For LaLuO3 (P3m1), the biaxial strain in the (11-20) plane is varied until the calculated density equals 8.081 g/cm³ within 0.010 g/cm³. All runs use PET-OMat-S in UPET 0.3.1. Only the following settings can be evaluated: -1.6, -0.8, 0, +0.8 and +1.6 %.

The starting point is 0 %. The result there is 8.173 g/cm³.
At this stage the result is too high. It is known that stretching a crystal usually lowers its density. The search therefore moves to +1.6 %, where the value is 8.056 g/cm³.
Since the target is bracketed by the runs at 0 % and +1.6 %, an intermediate setting of +0.8 % is chosen. The result is 8.116 g/cm³.
The search ends without a setting that satisfies the tolerance. Between the adjacent settings +0.8 % and +1.6 % the result crosses 8.081 g/cm³, but neither value is close enough. Of the two, +1.6 % comes closest with 8.056 g/cm³. Interpolating linearly, the target would be reached at about +1.27 %.